Target: a mean nearest-neighbour distance of 2.518 Å for CdS (wurtzite), to within 0.001 Å. Variable: biaxial strain in the (10-10) plane. Calculations: PBEsol, VASP 6.6.1. Calculations are available only at -1, 0, +1 and +2 %.

Starting at 0 %, the value obtained is 2.525 Å.

The result is too high. The next setting, −1 %, was taken on the side indicated by the fact that stretching a crystal usually moves its atoms apart. It gave 2.518 Å.

This satisfies the tolerance for the target value 2.518 Å, and the search ends after two runs.